This search covers 11 crystals that contain nitrogen. The target is an electronic permittivity of 6.253, within 0.200. We run PBE in Quantum ESPRESSO 7.5 for one candidate at a time. The structures used here come from an earlier relaxation with LDA, which is another method.

Earlier calculations give the band gap of each candidate. The table lists them.

| candidate | band gap (eV) |
|---|---|
| BN (wurtzite) | 5.15 |
| Al3InN4 (Pm-3m) | 2.17 |
| Zr2SN2 (P6_3/mmc) | 0.61 |
| YScGaN3 (P3m1) | 0.77 |
| Li3N (P6_3/mmc) | 1.25 |
| YScAlN3 (P3m1) | 0.27 |
| ScAlN2 (P-6m2) | 1.77 |
| GaN (wurtzite) | 2.12 |
| AlN (wurtzite) | 4.33 |
| ScInN2 (P3m1) | 1.58 |
| YScInN3 (P3m1) | 1.18 |

Earlier results for crystals that contain nitrogen show a pattern. Those with a larger band gap mostly have a lower electronic permittivity. This guides our choice. For YScAlN3, the first candidate, the electronic permittivity is 9.447. The value is above the target. So the next crystal should have a larger band gap. Al3InN4 has 2.17 eV, and it gives 5.944. The linear estimate for the band gap is about 2.00 eV. No crystal left matches it exactly. GaN comes closest with 2.12 eV and gives 5.637. The rule of thumb fails for GaN. Its result moved away from the target. So the band gap alone does not decide it. We go on. Since the value falls short, we chose ScInN2, with a smaller band gap of 1.58 eV, and obtained 6.730. A straight line through the last two results reaches the target at a band gap of about 1.82 eV. The nearest remaining candidate is ScAlN2, with 1.77 eV. We get 6.115. This is the crystal we were looking for.